**Selection of crystals that contain aluminium by bulk modulus**

Which of 9 crystals that contain aluminium has a bulk modulus of 220.0 GPa, to within 6.0 GPa? To answer this, the bulk modulus is calculated for individual candidates in turn, using PBEsol in the unnamed code. The table below lists the formation energy of each candidate, as known from earlier calculations.

| candidate | formation energy (eV/atom) |
|---|---|
| Ti2Al3C4 (P6_3/mmc) | -0.4324 |
| Al4CuRh (I422) | -0.4446 |
| MgZnAlCuTe4 (I-4) | -0.4372 |
| Al2In3As5 (Imm2) | -0.2849 |
| TiTaAl4 (Amm2) | -0.3422 |
| Al3As2P (Imm2) | -0.4814 |
| Al3PtRu2 (Cmmm) | -0.8626 |
| ScAlInBP4 (Cm) | -0.3237 |
| Ta2AlC (R3m) | -0.5730 |

Earlier results for crystals that contain aluminium show that those with a higher formation energy mostly have a lower bulk modulus. This guides the choice of the next candidate.

1. For MgZnAlCuTe4, the first candidate, the calculated bulk modulus is 49.2 GPa.
2. To raise the result, the next crystal has a lower formation energy: Al3PtRu2, at -0.8626 eV/atom. Its calculation gives 218.4 GPa.

This is the crystal that was sought, and the search ends.